Search for the share of Al replaced by Ga that gives AlAs (zinc blende) the wanted band gap

Here the question is at what share of Al replaced by Ga the band gap of AlAs (zinc blende) comes to 1.71 eV within 0.04 eV, and it is answered by HSE06 calculations run in VASP. Before these calculations, the structures had been relaxed with PBE. Runs are restricted to 0, 25, 50, 75 and 100 %.

Starting at 0 %, the calculation yields 2.16 eV. At the outermost setting the value already exceeded the target, which leaves settings on one side only. Of these, 25 % is run next, with a result of 1.80 eV. Still short of the target, the search continues further on at 50 %, where the result is 1.69 eV. Since this is within the tolerance, no further runs are needed, and the search is complete after three runs. An interpolation between the runs places the exact value of 1.71 eV at roughly 45.5 %.